A worked search: the formation energy of crystals that contain aluminium

Which of 9 crystals that contain aluminium had a formation energy of -0.9403 eV/atom, within 0.1000 eV/atom? To find out, we calculated the formation energy of one candidate at a time, using PBE in VASP 6.6.1.

The following table shows the volume per atom for each candidate, taken from earlier calculations.

```
candidate	volume per atom (Å³)
Hf6AlSiC4 (P-6m2)	14.987
Al2In4As5N (Cm)	24.720
Al3Pd4Ge (R3)	14.972
LaLuAl2O6 (P4/mmm)	10.502
LaTa2AlO8 (C2)	13.505
Al2In5As3P4 (R3m)	26.002
Al2In3Bi2As3 (R3m)	30.969
ZrAlN2 (P-3m1)	10.623
Al4B4P3N5 (Pm)	10.105
```

Among crystals that contain aluminium, a larger volume per atom had mostly gone together with a higher formation energy in earlier results. This pattern helped us decide which candidate to try.

The first candidate was Al2In5As3P4, and its formation energy came out as -0.2895 eV/atom. This was too high, so next we chose a crystal with a smaller volume per atom: Al2In4As5N, whose volume per atom is 24.720 Å³. It gave -0.2593 eV/atom. The result for Al2In4As5N moved away from the target, against the rule of thumb. So the volume per atom was not all that mattered. We continued the search. We were above the target. Following the rule of thumb, we tried Hf6AlSiC4, whose volume per atom of 14.987 Å³ is smaller. The result was -0.8821 eV/atom. That was close enough: Hf6AlSiC4 gave -0.8821 eV/atom. We needed three runs to find it.